For NbS2 (single layer), the biaxial strain in its plane is varied until the mean nearest-neighbour distance reaches 2.528 Å within 0.005 Å. Each run is a MACE-MPA-0 calculation in MACE. No values are stored for settings other than 0, +1.5, +3 and +6 %.

At 0 %, the starting run gives 2.491 Å. The value so far is too low. Since stretching a crystal usually moves its atoms apart, the next run uses +3 %, which gives 2.514 Å. A straight line through the last two runs reaches the target at about +4.8 %. The nearest available setting is +6 %, which gives 2.540 Å. Neither +3 % nor +6 % gives a result within the tolerance, even though these neighbouring settings enclose the target of 2.528 Å. The better of the two is +6 %, at 2.540 Å. A linear estimate between them puts the target at about +4.6 %.